The aim here is a density of 5.65 g/cm³ for KLaZr2O6 (Pmm2), to within 0.01 g/cm³, by adjusting the pressure. Each trial is a calculation with PBEsol in GPAW. It helps to keep in mind that the calculations cover just 0, 2, 4, 6 and 8 GPa, and nothing beyond these settings.

Starting at 0 GPa, the calculation returns 5.44 g/cm³. The value so far is too low. Since pressure raises the density, the next setting to try is 2 GPa, on the side this points to. It gives 5.51 g/cm³. Following a straight line through the latest two runs leads to roughly 6.0 GPa. At 6 GPa, the closest setting, the value is 5.65 g/cm³. The value now falls within the accepted range around the target, so the search is complete after three runs.